Among 13 crystals of three elements, one with a mean nearest-neighbour distance of 2.5097 Å, within 0.0300 Å, is sought. Calculations use r2SCAN+SOC in the unnamed plane-wave code, for one candidate at a time. The known mean atomic mass of the candidates is as follows.

| candidate | structure | mean atomic mass (u) |
|---|---|---|
| Ta2GaMo | Heusler | 131.89 |
| PdIrSi2 | P4/mmm | 88.70 |
| Ta2HgMo | Heusler | 164.61 |
| Zn2HgSe3 | I2_12_12_1 | 94.71 |
| HfWN2 | P3m1 | 97.59 |
| ZrTaC2 | P-3m1 | 74.05 |
| TiMo3N4 | P-3m1 | 48.97 |
| BaCaPb4 | Pnma | 167.70 |
| Ga4PN3 | P-43m | 43.99 |
| HgPb5S6 | P-6m2 | 119.08 |
| PtRu2W | Heusler | 145.26 |
| TiNbC | P3m1 | 50.93 |
| Sn2SeS3 | R-3m | 68.76 |

In earlier results for crystals of three elements, the mean atomic mass and the mean nearest-neighbour distance mostly rise together. A higher mean atomic mass thus points to a larger mean nearest-neighbour distance. This guides the choice.

We start with TiNbC. The calculated mean nearest-neighbour distance is 2.1525 Å.

This lies below the target. We therefore try Zn2HgSe3, whose mean atomic mass is higher, at 94.71 u. Its result is 2.5280 Å.

The crystal matches the target within the tolerance. The search ends.